For NiPd2MoGe2 (P-4m2), the density depends on biaxial strain in the (100) plane. The aim is a value of 9.471 g/cm³, within 0.006 g/cm³. The calculations are done with MACE-MPA-0 in MACE 0.3.16. The settings at which a calculation may be performed are restricted to -2.4, -1.6, -0.8 and 0 %.

The search begins at 0 %. There the value is 9.438 g/cm³.

So far the result was too low. It is known that stretching a crystal usually lowers its density. That pointed to -0.8 % as the next setting. The run gave 9.471 g/cm³.

The result 9.471 g/cm³ at -0.8 % is close enough to 9.471 g/cm³. It took two runs to get there.